We seek the strain along [0001] under uniaxial stress at which AlGaIn2O6 (P-6m2) has a maximum zone-centre phonon frequency without LO shift of 709.32 cm⁻¹, within 3.00 cm⁻¹. The calculations use PBE in VASP. The search is limited to the settings -1.6, -0.8, 0, +0.8 and +1.6 %.

The search begins at +0.8 %. This gives 680.73 cm⁻¹. The value is too low. With one run, the direction is unclear. We add a run at 0 %, with result 694.53 cm⁻¹. A straight line through the last two runs reaches the target at about −0.86 %. The nearest available setting is −0.8 %. It gives 707.98 cm⁻¹. The result is close enough to 709.32 cm⁻¹. No further run is needed.